Exercise: setting the strain normal to the plane of AuPd (R-3m) by changing the biaxial strain in the (11-20) plane

In this exercise, we look for the biaxial strain in the (11-20) plane at which AuPd (R-3m) has a strain normal to the plane of 1.83 %, to within 0.40 %. The calculations use EAM in LAMMPS. Keep in mind that runs exist for -3, -1.5, +1.5 and +3 % only.

Starting at +1.5 %, we obtain -1.70 %.

So far the value is too low. Since a crystal that is stretched in a plane usually gets thinner across it, the next run uses -1.5 %, which gives 2.10 %.

This is within the tolerance, so the search ends here.